Sought: a crystal among 13 crystals that contain arsenic with a shear modulus of 18 GPa, to within 3 GPa. Calculations use MACE-MPA-0 in MACE, one candidate after another.

The following values of formation energy for the candidates come from earlier calculations.

| candidate | formation energy (eV/atom) |
|---|---|
| In7As6P (R3m) | −0.2417 |
| Li2TaAsO6 (R3) | −2.2278 |
| NaLiFe2As2 (P4mm) | −0.3445 |
| MgSiAs2 (I-42d) | −0.3082 |
| Ti2Ru2AsP (P-6) | −0.8684 |
| GaTlAsP (Ima2) | −0.0836 |
| Li4Mg4As3P (P-43m) | −0.7446 |
| K2Ca2BiAs (P4mm) | −0.7700 |
| Mg3AsP (Cmme) | −0.4805 |
| In6Sb2As2PN (P1) | −0.0841 |
| AlGa2As2N (P3m1) | −0.3119 |
| CaAg4As2 (R-3m) | −0.2948 |
| AlGaIn2SbAs3 (R3m) | −0.2421 |

Among crystals that contain arsenic, a higher formation energy mostly goes with a lower shear modulus, according to earlier results. The choice of candidate follows this. In7As6P comes first. Its shear modulus is 22 GPa. That is too high, so a crystal with a higher formation energy comes next: In6Sb2As2PN, with −0.0841 eV/atom. It gives 22 GPa. The result is too high. Next is GaTlAsP, whose formation energy is higher at −0.0836 eV/atom, and it gives 20 GPa. This crystal is the one that was looked for, so the search ends here.